## Which of the crystals of four elements reaches the wanted band gap

The aim is to find, among 11 crystals of four elements, a crystal whose band gap is 0.290 eV to within 0.060 eV. The band gap was computed with LDA in SIESTA 5.4.2, one candidate at a time. All structures were taken from an earlier relaxation with PBE. For all candidates, the mean atomic mass is already known. The values are given in the following table.

```
candidate	mean atomic mass (u)
Al2GaAs2P (Imm2)	50.8
Zr2HfVN4 (P4mm)	58.5
TiTaSiGe (Pmmm)	82.4
AlIn2BN4 (Pm)	40.4
Zn3Pt3SnSb (Pmm2)	127.7
AlIn2AsN4 (Pm)	48.4
GaCuAsCl (Cc)	60.9
ZnAlInO4 (R3m)	38.7
BaMn2PbO6 (P-6m2)	55.0
BaZrAl2O6 (P4/mmm)	37.9
Fe2Ni8PdPt (Pm)	73.6
```

In earlier results for crystals of four elements, the mean atomic mass and the band gap mostly move in opposite directions, so that a higher mean atomic mass goes with a smaller band gap. We use this to pick candidates. For the first candidate, TiTaSiGe, the calculation yields a band gap of 0.000 eV. The result falls short of the target, which points to a crystal with a lower mean atomic mass. For Fe2Ni8PdPt, with 73.6 u, the value is 0.000 eV. The value lies below the target. A crystal with a lower mean atomic mass is therefore next: GaCuAsCl, whose mean atomic mass is 60.9 u. It gives 0.313 eV. That matches the target of 0.290 eV, so this is the crystal sought, found after three runs.